### How to pick, from crystals of space group Pmn2_1, a crystal with a given effective electron mass

The task is to pick out, from 12 crystals of space group Pmn2_1, one that has an effective electron mass of 0.83 mₑ within 0.04 mₑ. We calculate the effective electron mass for a single candidate at a time with PBEsol, run in VASP 6.6.1. Earlier calculations have already provided the minimum direct gap for every candidate, as shown in the table below.

```
candidate	minimum direct gap (eV)
ScInN2	1.6
MgCdGe2O6	1.9
KLaC2O6	3.9
NbAlO4	2.5
LaTaO4	4.3
Li2CdSnS4	1.9
Ba2CdHgO4	0.7
Li3PO4	6.1
LiGaS2	1.5
MgHf2CdO6	3.2
ZrSiO4	2.5
Zn2SeS	1.5
```

A helpful pattern comes from earlier results for crystals of space group Pmn2_1: when the minimum direct gap is larger, the effective electron mass is mostly larger too. We use this to decide where to look.

1. To get started, we calculate Li2CdSnS4 and obtain 0.26 mₑ.
2. The result is too low. Following our rule, we turn to KLaC2O6, which has a larger minimum direct gap of 3.9 eV, and obtain 1.60 mₑ.
3. To bring the value down toward the target, we pick a crystal with a smaller minimum direct gap, namely ZrSiO4 with 2.5 eV. It yields 0.83 mₑ.

Since this result falls within the tolerance, we have found the crystal that matches 0.83 mₑ, after three runs.